The question is which of 12 hafnium-doped crystals that contain oxygen reaches a maximum gap near the Fermi level of 1.718 eV to within 0.080 eV. Candidates are calculated one after another with PBEsol in VASP 6.6.1. Values of change in volume per atom from earlier calculations are given for all candidates in the table below.

| candidate | crystal structure | defect | change in volume (%) |
|---|---|---|---|
| Mg2TiGeO6 | R3 | Hf-doped, cell of 40 atoms | 1.397 |
| Li2TaSbO6 | R3 | Hf-doped, cell of 40 atoms | 1.131 |
| TaNbO5 | Pm | Hf-doped, cell of 28 atoms | 1.190 |
| Y2Ge2O7 | C2/m | Hf-doped, cell of 33 atoms | -2.093 |
| Si3Bi2O9 | P6_3/m | Hf-doped, cell of 28 atoms | 0.037 |
| SrTiO3 | I4/mcm | Hf-doped, cell of 40 atoms | 2.062 |
| NaScO2 | R-3m | Hf-doped, cell of 28 atoms | 0.424 |
| ScTaO4 | Pc | Hf-doped, cell of 24 atoms | 1.611 |
| ZrTi2Pb3O9 | Pm | Hf-doped, cell of 30 atoms | 1.611 |
| Sc2AlInO6 | R3 | Hf-doped, cell of 40 atoms | 1.713 |
| LaAlO3 | R-3c | Hf-doped, cell of 40 atoms | -0.671 |
| LuYTa2O8 | P2 | Hf-doped, cell of 24 atoms | -0.018 |

The choice is guided by earlier results for hafnium-doped crystals that contain oxygen: in most of them, a larger change in volume per atom is accompanied by a smaller maximum gap near the Fermi level.

Candidate 1: Hf-doped Si3Bi2O9. Result: 2.282 eV.

Above target. Next: Hf-doped TaNbO5, larger change in volume per atom (1.190 %). Result: 1.761 eV.

This crystal meets the target of 1.718 eV, which concludes the search after two runs.